# On the biaxial strain in the (0001) plane required for a given volume per atom of MnSnO3 (R-3)

For MnSnO3 (R-3), the biaxial strain in the (0001) plane is sought at which the volume per atom comes to 12.60 Å³, within 0.04 Å³. Each run is a calculation with MACE-MPA-0 in MACE 0.3.16. The set of settings at which calculations were possible is limited to -3, -1.5, 0, +1.5 and +3 %.

At +1.5 %, the initial run yields 12.78 Å³. The search has so far produced a value that is too high. As stretching a crystal usually gives it more volume, the next run is made at -1.5 %, which returns 12.41 Å³. Drawing a straight line through the two most recent results suggests about 0.0 %. The run is therefore made at 0 %, the nearest available setting, and yields 12.59 Å³. With this result inside the tolerance, the search is complete after three runs.